**A target electron affinity among films with (001) faces that contain oxygen**

We want a crystal with an electron affinity of 4.9 eV, to within 0.2 eV, from a list of 8 films with (001) faces that contain oxygen. The calculations, with PBE0@PBE in GPAW 26.7.0, go one candidate at a time. Before these calculations, each structure was relaxed with another method, r2SCAN. Earlier calculations already provide the band gap of each candidate, as listed below.

```
candidate      crystal structure    film  band gap (eV)
CsClO4(001)                F-43m  16.2 Å           8.08
MgGeO2(001)                 Pnma   5.0 Å           4.75
MgO(001)               rock salt  10.5 Å           5.91
YNbO4(001)                  P2/c  10.5 Å           6.28
NaIO4(001)                I4_1/a  11.7 Å           5.07
HfMoN2O2(001)               C2/m  13.0 Å           3.16
Hf2N2O(001)                 C2/c   7.2 Å           4.98
SiO2(001)                   C2/c  13.7 Å           4.80
```

For films with (001) faces that contain oxygen, earlier results suggest a useful rule: where the band gap is larger, the electron affinity is mostly smaller. This helps decide which candidate to try.

The calculation for SiO2(001), the first candidate, gives 3.7 eV.

The result is below the target. Turning to a crystal with a smaller band gap, we pick HfMoN2O2(001) (3.16 eV) and get 5.0 eV.

The value now falls within the accepted range around the target, so this is the crystal the search was after.